The question is at which share of Al replaced by Ga the Poisson's ratio of Al2O3 (R-3c) reaches 0.308, within 0.004. This can be answered with calculations using PET-OMAD-S in UPET. The set of settings is fixed at 0, 25, 50, 75 and 100 %, and runs outside that set are not possible.

I started at 25 %, which gives 0.258.

Since the result is too low and a single run cannot tell the direction, I checked 0 % as well. The result there is 0.234.

From a straight line through the two most recent results, the target should be at about 77 %. The run at 75 %, as close as possible to that, gives 0.293.

A linear estimate based on the last two runs suggests 94 %. The closest setting is 100 %, and the calculation there gives 0.309.

That falls within the tolerance around the target, which ends the search.